Runs with r2SCAN in VASP search for the thickness of a film with (11-20) faces that brings the ionisation energy of AlP (wurtzite) to 6.209 eV, within 0.010 eV. The available settings are 3.9, 7.7, 11.6 and 15.4 Å, and nothing in between can be run.

A first calculation at 7.7 Å returns 6.115 eV. Too low so far. With a single point the direction is unknown, so 11.6 Å is tried next, giving 6.021 eV. The last step went the wrong way. Next comes 3.9 Å, on the other side. It gives 6.211 eV. Here the search ends, since the result is within the tolerance.